Maximum zone-centre phonon frequency without LO shift of crystals that contain mercury: search for a set value

Target: a maximum zone-centre phonon frequency without LO shift of 124.6 cm⁻¹ within 8.0 cm⁻¹. Candidates: 15 crystals that contain mercury. Calculations: PET-OMat-S, UPET, one at a time. The table lists the bulk modulus of each candidate as obtained in earlier calculations.

```
candidate,bulk modulus (GPa)
MgHg5S6 (P3m1),49.88
HgCdTe2 (P-4m2),33.05
CdCo6Hg2Si3 (Cmmm),153.69
LiHgAs (half-Heusler),45.76
Cd5Hg3Se4S4 (R3m),46.76
Sr2HgP2 (Ibam),45.61
Zn2HgS3 (I-4m2),60.81
CsHg4As3 (P4/mmm),21.62
Hg3SeS2 (P3m1),45.68
Cd4Hg2SeS5 (P3m1),49.65
ZnHgSe2 (P-4m2),47.73
Hg3SeS2 (I-4m2),46.32
HgS (zinc blende),46.95
Ni2HgSn (P-3m1),108.23
Hg6TeSeS4 (P3m1),42.99
```

The choice is guided by earlier results for crystals that contain mercury, in which those with a higher bulk modulus mostly also have a higher maximum zone-centre phonon frequency without LO shift.

First, Hg3SeS2 (I-4m2). Result: 236.9 cm⁻¹.

Since the last result is too high, the next candidate has a lower bulk modulus: CsHg4As3, at 21.62 GPa, giving 129.1 cm⁻¹.

This meets the target of 124.6 cm⁻¹, so the search ends with this crystal.